## Bismuth-doped crystals: which one has the wanted change in volume per atom

The question is which of 8 bismuth-doped crystals has a change in volume per atom of 4.368 %, within 0.100 %. The change in volume per atom is calculated with PET-OMat-S in UPET 0.3.1, one candidate at a time.

The following values of the distance to the site's neighbours were calculated earlier. There is one per candidate.

| candidate | crystal structure | defect | mean distance to neighbours (Å) |
|---|---|---|---|
| Si2GeSnC2 | I-4m2 | Bi-doped, cell of 30 atoms | 2.35 |
| MgZnCd3Te5 | R3m | Bi-doped, cell of 30 atoms | 2.83 |
| Cd2TeSe | P3m1 | Bi-doped, cell of 36 atoms | 2.83 |
| Zn3SeS2 | P3m1 | Bi-doped, cell of 24 atoms | 2.64 |
| NiCu2SnSe4 | I-4 | Bi-doped, cell of 32 atoms | 2.79 |
| ZrSi5N8 | I-4 | Bi-doped, cell of 28 atoms | 2.25 |
| Li2AgSb | Cmcm | Bi-doped, cell of 32 atoms | 3.02 |
| Hf2Nb2CN3 | Pm | Bi-doped, cell of 32 atoms | 2.43 |

For bismuth-doped crystals, earlier data link distance to the site's neighbours and change in volume per atom in opposite directions. A larger distance to the site's neighbours mostly comes with a smaller change in volume per atom. The search follows this link.

The first candidate is Bi-doped Zn3SeS2. Its change in volume per atom comes out as 2.831 %.

This lies below the target. Next is Bi-doped Si2GeSnC2, whose distance to the site's neighbours is smaller, at 2.35 Å. Its result is 1.641 %.

Bi-doped Si2GeSnC2 did not follow the tendency. Its result is further from the target. The distance to the site's neighbours is not the whole story, and the search goes on. A crystal with a smaller distance to the site's neighbours was required, since the result was too low. For Bi-doped ZrSi5N8, with 2.25 Å, the calculation yielded 4.428 %.

The result is within the tolerance of the target. This crystal is the answer, found after three runs.